**Search for a target effective electron mass among crystals that contain silicon**

The question is which of 13 crystals that contain silicon has an effective electron mass within 0.020 mₑ of 0.404 mₑ. mBJ calculations in VASP 6.6.1 are done for one candidate at a time. The crystal structures had been relaxed with PBEsol before these calculations. Earlier calculations provide the band gap for all candidates, as listed below.

```
candidate           band gap (eV)
ZnSi2SnO7 (C2)               4.67
HfSi4GeN8 (I-4)              3.53
NbInSiGeO8 (I-4m2)           3.80
SiO2 (rutile)                6.84
SiGe2SnO8 (C2)               5.13
CdSiH2O4 (Pm)                4.26
Lu2HfSiO7 (Cm)               6.77
ZnCdSi2O6 (Cm)               2.97
SrLi2SiO4 (P3_121)           7.20
SiO2 (P3_121)                8.39
SiGePb2O8 (Cmm2)             0.82
Si4Ge (R3m)                  1.18
SiGeAs2O (P2_1)              1.22
```

Earlier results for crystals that contain silicon show that those with a larger band gap mostly have a larger effective electron mass. This was used to guide the choice.

The first calculation is for SiO2 (P3_121) and gives 0.569 mₑ. Since the value is too high, the next candidate should have a smaller band gap. SrLi2SiO4 (7.20 eV) is chosen and gives 0.704 mₑ. The result for SrLi2SiO4 moved away from the target, against the rule of thumb. The band gap therefore does not determine the result alone. Since the value is too high, the next candidate should have a smaller band gap. SiGe2SnO8 (5.13 eV) is chosen and gives 0.792 mₑ. This result for SiGe2SnO8 does not follow the rule of thumb, as it is further from the target. Other factors besides band gap must matter. Since the value is too high, the next candidate should have a smaller band gap. HfSi4GeN8 (3.53 eV) is chosen and gives 0.485 mₑ. From the last two results, a linear estimate gives roughly 3.11 eV for the band gap. The candidate left that comes nearest is ZnCdSi2O6 (2.97 eV). It gives 0.411 mₑ. This crystal is therefore the one that was looked for.